BLYP calculations in VASP are used to identify, among 9 crystals of two elements, a crystal whose density equals 3.9 g/cm³ within 0.2 g/cm³. One candidate is calculated at a time.

The following table gives the mean atomic mass of each candidate, which is known in advance.

```
candidate,structure,mean atomic mass (u)
TlBi2,P6/mmm,207
BN,wurtzite,12
NiO,rock salt,37
ZnS,zinc blende,49
AlN,rock salt,20
BAs,zinc blende,43
AlSn,WC type,73
ScGe,Cmcm,59
PtRh,rock salt,149
```

Earlier results for crystals of two elements show that a higher mean atomic mass mostly goes with a higher density, and this trend is used to guide the choice of candidates.

The search begins with AlSn, for which a density of 4.4 g/cm³ is calculated. The result lies above the target, and the next candidate is therefore ScGe, whose mean atomic mass is lower at 59 u. A value of 4.8 g/cm³ is obtained. Against the rule of thumb, ScGe gives a value further from the target. The mean atomic mass is therefore not the only relevant factor, and further candidates are examined. A lower mean atomic mass is sought next because the value is too high, and BAs, with a mean atomic mass of 43 u, gives 4.9 g/cm³. Contrary to expectation, the result for BAs departs further from the target. The mean atomic mass thus provides only a partial guide, and the search goes on. As the result is too high, AlN is calculated next, its mean atomic mass of 20 u being lower. It yields 4.0 g/cm³. The target of 3.9 g/cm³ is thus met by this crystal, and no further candidates were examined.